Solution: choosing the pressure that gives TiRu (CsCl type) its wanted Fermi velocity

Using PBE in GPAW 26.7.0, runs at several settings of pressure are made until the Fermi velocity of TiRu (CsCl type) lies within 0.010 ×10⁵ m/s of 6.561 ×10⁵ m/s. Results can be obtained for 0, 2, 4 and 6 GPa, and for no other settings.

Starting at 6 GPa, the result is 6.773 ×10⁵ m/s. At the outermost setting the value was already too high. The remaining settings therefore all lie on one side, and 2 GPa comes next, giving 6.632 ×10⁵ m/s. By a linear estimate from the last two runs, the target lies near 0.0 GPa. The closest setting available, 0 GPa, gives 6.557 ×10⁵ m/s. That result is close enough to the target of 6.561 ×10⁵ m/s, and the search stops after three runs.